The task is to find, among 11 crystals of space group P4/mmm, one with a density of 18.2 g/cm³, within 0.3 g/cm³. Candidates are calculated one after another with SCAN in VASP. Each candidate is listed with its mean atomic mass, which is known beforehand.

| candidate | mean atomic mass (u) |
|---|---|
| RhIr | 147.6 |
| HfInN2 | 80.3 |
| ScTiN2 | 30.2 |
| InAs | 94.9 |
| GaInS2 | 62.2 |
| Li2InPb | 84.0 |
| InP | 72.9 |
| TiTaRu2 | 107.7 |
| Li3La | 39.9 |
| AgAu2N | 129.0 |
| K2PdBr4 | 72.0 |

The choice is guided by earlier results for crystals of space group P4/mmm, in which a higher mean atomic mass mostly goes with a higher density.

The search begins with Li3La, for which the density is 2.4 g/cm³. This is too low, so we move to a crystal with a higher mean atomic mass: RhIr, with 147.6 u. It gives 18.1 g/cm³. This matches the target of 18.2 g/cm³ within the tolerance, so this crystal is the one we were looking for, found after two runs.